We search 11 crystals that contain cadmium for a formation energy of -0.4618 eV/atom within 0.0600 eV/atom, running PBE in Quantum ESPRESSO on one candidate after another.

Earlier calculations give the mean nearest-neighbour distance of each candidate, as listed below.

```
candidate	structure	mean nearest-neighbour distance (Å)
MnCd2Rh	Heusler	2.81
CdSb	Pbca	2.85
Al2CdS4	I-4	2.32
Be2Cd2TeSe3	Pmm2	2.41
ZnCd3Te4	P-43m	2.76
Nb2Cd2O7	Fd-3m	2.06
Cd6TeSe4S	P3m1	2.67
La2CdSn	Amm2	3.17
Mg2CdAg3	P-3m1	2.86
Cd4PTe2Br	Pmm2	2.66
MgZn2CdO4	Pm	2.02
```

The choice draws on earlier results for crystals that contain cadmium: where the mean nearest-neighbour distance is larger, the formation energy is mostly higher as well.

We start with MgZn2CdO4, which gives -1.5911 eV/atom.

The result falls short of the target. We move to a larger mean nearest-neighbour distance and take Cd4PTe2Br (2.66 Å), which yields -0.4057 eV/atom.

This crystal meets the target of -0.4618 eV/atom, so the search ends after two runs.